I want to find which of 13 crystals that contain barium has a minimum direct gap of 2.23 eV, within 0.10 eV. I calculate the minimum direct gap one candidate at a time with OFR2 in VASP 6.6.1. Earlier calculations give the following formation energy for the candidates:

| candidate | structure | formation energy (eV/atom) |
|---|---|---|
| Ba2TaAlO6 | Fm-3m | −3.15 |
| BaW2O6 | C2/m | −2.43 |
| Ba2TaAsO6 | Fm-3m | −2.58 |
| Ba2Al3InO8 | P3 | −2.77 |
| Ba2ScAl3O8 | P3 | −3.12 |
| Ba2ZrTiO6 | Fm-3m | −3.37 |
| Ba2ScTaO6 | Fm-3m | −3.34 |
| Ba2TaBiO6 | C2/m | −2.65 |
| Ba2HfTiO6 | Fm-3m | −3.41 |
| Ba5Se4S | Immm | −2.23 |
| Ba2Al3GaO8 | P3 | −2.89 |
| Ba2TiSnO6 | Fm-3m | −2.82 |
| BaW2Se6 | C2/m | −0.69 |

Among crystals that contain barium, a higher formation energy has mostly gone with a smaller minimum direct gap in earlier results, so I let that guide which candidate to try.

Starting with Ba2HfTiO6, I obtain a minimum direct gap of 2.57 eV. Too high, so I move to a higher formation energy and pick Ba2TaAlO6 (−3.15 eV/atom). The result is 3.69 eV. With Ba2TaAlO6 the value went the wrong way, contrary to the rule of thumb. The formation energy alone does not decide it, and I go on. To bring the value down I go to a higher formation energy: Ba5Se4S at −2.23 eV/atom gives 2.17 eV. I stopped here, since this crystal fits the target of 2.23 eV.